We look for a minimum direct gap of 2.5 eV, within 0.2 eV, among 14 crystals of space group P-3m1. Each candidate is calculated in turn with HSE06@PBE in GPAW. All structures used here come from an earlier relaxation with r2SCAN. For every candidate the mean atomic mass is known in advance. It is given in the table below.

\begin{tabular}{lr}
\hline
candidate & mean atomic mass (u) \\
\hline
Cs3BrCl2 & 92 \\
KAlMo2O8 & 32 \\
KAgCl2 & 54 \\
Y2O3 & 45 \\
KAgBr2 & 77 \\
La2Se2S & 94 \\
KAgI2 & 100 \\
MgAl2C2 & 20 \\
LuF3 & 58 \\
K2BaMgP2O8 & 31 \\
KAgF2 & 46 \\
SnPb2Te2Se & 145 \\
La2Te2S & 113 \\
Rb2PdC2 & 60 \\
\hline
\end{tabular}

For crystals of space group P-3m1, earlier results suggest that mean atomic mass and minimum direct gap move in opposite directions: a higher mean atomic mass usually means a smaller minimum direct gap. This is how the candidates are chosen.

1. The first candidate is KAgF2, with a minimum direct gap of 3.9 eV.
2. Since the value lies above the target, we take Rb2PdC2, whose mean atomic mass is higher at 60 u. Its result is 2.5 eV.

Since this lies within the tolerance, the search ends with this crystal.